Our task is to locate the pressure that brings the mean nearest-neighbour distance of NbN (NiAs type) to 2.217 Å, within 0.002 Å, by means of r2SCAN calculations in VASP 6.6.1. Only the settings 0, 5, 10, 15 and 20 GPa may be used for runs. Intermediate values are not accessible.

The first run, at 10 GPa, gives 2.207 Å. Because pressure usually brings the atoms closer together, a result that is too low tells us on which side of the current setting to look. The next run uses 0 GPa and yields 2.228 Å. From a linear estimate based on the last two runs, the target should be reached at about 5.2 GPa. The run at 5 GPa, the nearest possible setting, gives 2.217 Å. The result is within the tolerance, so the target of 2.217 Å is met and no further runs are needed.